## Finding a crystal with a set maximum zone-centre phonon frequency without LO shift among crystals that contain indium

Candidates: 11 crystals that contain indium. Wanted: a maximum zone-centre phonon frequency without LO shift of 150.3 cm⁻¹, allowing 20.0 cm⁻¹. Each is calculated in turn with MACE-MPA-0 in MACE 0.3.16. Previously calculated bulk modulus per candidate:

\begin{tabular}{lr}
\hline
candidate & bulk modulus (GPa) \\
\hline
Sc2AlInS6 (R3) & 80 \\
In3AsPN (P3m1) & 71 \\
Ga2In4As3P3 (Cm) & 62 \\
In4Cu (Ccce) & 42 \\
In5AsP3N (R3m) & 69 \\
InAu2Sb (Pmmn) & 75 \\
In3O4 (Fd-3m) & 110 \\
La2ScInO6 (P4/mmm) & 156 \\
ScGa3In2N6 (P31m) & 113 \\
AlInSbN (P3m1) & 60 \\
Ga2In2SiO8 (C2/m) & 143 \\
\hline
\end{tabular}

In earlier results for crystals that contain indium, a higher maximum zone-centre phonon frequency without LO shift was mostly found together with a higher bulk modulus. This steers the choice.

The first crystal calculated is In5AsP3N, giving 510.9 cm⁻¹. That is above the target. Moved to a lower bulk modulus with In4Cu, at 42 GPa. Result: 151.6 cm⁻¹. This crystal meets the target of 150.3 cm⁻¹. Search ended after two runs.